Screening of crystals of two elements for a target value of minimum direct gap

A crystal with a minimum direct gap of 7.13 eV, within a tolerance of 0.30 eV, is sought among 10 crystals of two elements. Calculations are performed one crystal at a time, with HSE03 in the unnamed code. Prior to these calculations, the structures had been relaxed using PBEsol. The mean atomic mass is known for all candidates, as shown in the table.

| candidate | mean atomic mass (u) |
|---|---|
| GeO2 (P6_222) | 35 |
| CdO (wurtzite) | 64 |
| CO2 (P6_222) | 15 |
| SnO2 (rutile) | 50 |
| SiO2 (rutile) | 20 |
| Si3As4 (P31c) | 55 |
| InAs (zinc blende) | 95 |
| ZrO2 (I4_1/amd) | 41 |
| GeO2 (rutile) | 35 |
| AlN (wurtzite) | 20 |

Earlier results for crystals of two elements show that those with a higher mean atomic mass mostly have a smaller minimum direct gap. This is used to guide the choice of candidates.

Starting with InAs, a value of 0.29 eV was obtained. Being below the target, the result points to a lower mean atomic mass. For GeO2 (rutile) (mean atomic mass 35 u), the calculation gave 3.29 eV. To bring the value up, the next pick had a lower mean atomic mass. It was CO2, whose mean atomic mass was 15 u, and the result was 8.32 eV. As the last result is too high, SiO2, with a higher mean atomic mass (20 u), was calculated next and gave 7.22 eV. With this result inside the tolerance, the search among the crystals was concluded after four runs.